**Screening crystals of space group Cm by effective electron mass**

Target: effective electron mass of 0.287 mₑ, tolerance 0.010 mₑ, among 11 crystals of space group Cm. Effective electron mass is computed per candidate, using LDA in VASP. Earlier calculations supply band gap for all candidates, listed below.

| candidate | band gap (eV) |
|---|---|
| AlGa2In2As5 | 0.331 |
| Mg2ZnHg3Te6 | 0.357 |
| Li2MgSiSe3S | 2.412 |
| Ga2Cd3SiO8 | 0.766 |
| Zn5CdSe3S3 | 1.041 |
| Ga2Cd3GeO8 | 0.529 |
| GaInCd3SnO8 | 0.389 |
| Ga2Cd3SnO8 | 0.545 |
| ScAlGa2O6 | 3.450 |
| YGaInN3 | 1.786 |
| Ge3C5 | 0.953 |

Earlier results on crystals of space group Cm show a trend: where band gap is larger, effective electron mass is mostly larger. Candidates are chosen with this in mind. Starting with AlGa2In2As5, the effective electron mass comes out as 0.026 mₑ. Result too low. Next candidate Li2MgSiSe3S, band gap 2.412 eV, larger than before. Result 0.251 mₑ. The result is below target, so ScAlGa2O6, with a larger band gap of 3.450 eV, is next. It gives 0.380 mₑ. Search closed without a match. From the results so far and the selection rule, the wanted crystal should have a band gap between 2.412 eV and 3.450 eV, but none of the untried candidates falls in that range. Closest result: 0.251 mₑ for Li2MgSiSe3S.